Among 9 crystals that contain ruthenium, a crystal with a formation energy of -2.55 eV/atom, within 0.10 eV/atom, was sought. Candidates were calculated one after another with PBE in VASP.

The candidates and their known values of mean atomic mass were as follows.

\begin{tabular}{lrr}
\hline
candidate & structure & mean atomic mass (u) \\
\hline
NiRu & CsCl type & 80 \\
Sr3TiRuO7 & I4mm & 44 \\
YRu3SiSn & P-6m2 & 90 \\
SmRuSi & P4/nmm & 93 \\
NiRu & P4/nmm & 80 \\
Dy2Fe3Ru9P7 & P-6 & 77 \\
Ba3LaRu2O9 & P6\_3/mmc & 60 \\
Sr2LaRuO6 & R-3 & 51 \\
Al2Ru & antifluorite & 52 \\
\hline
\end{tabular}

The choice of candidates followed earlier results for crystals that contain ruthenium, in which a higher mean atomic mass mostly came with a higher formation energy.

Calculation began with NiRu (P4/nmm), whose formation energy came out at 0.10 eV/atom. This was too high, so a crystal with a lower mean atomic mass came next: Sr3TiRuO7, with 44 u. It gave -2.55 eV/atom. This was the crystal that had been looked for, and the search ended.